How I found the share of Zr replaced by Ti for a chosen volume per atom in Zr3HfO8 (I-42m)

The question is at which share of Zr replaced by Ti the volume per atom of Zr3HfO8 (I-42m) reaches 10.51 Å³, within 0.05 Å³. I answered it with PBEsol calculations in VASP 6.6.1. The only settings I can do runs at are 0, 33.3, 66.7 and 100 %.

I started at 33.3 % and got 10.83 Å³.

The value is above the target, and with a single point I can't tell the direction, so I tried 0 % next, which gives 11.02 Å³.

Fitting a straight line to the last two points puts the target near 89 %, so I ran the closest available setting, 100 %, and got 10.02 Å³.

The straight line through the last two results hits the target around 51 %. The closest setting is 66.7 %, and that gives 10.53 Å³.

This is close enough to 10.51 Å³, so no further runs were needed.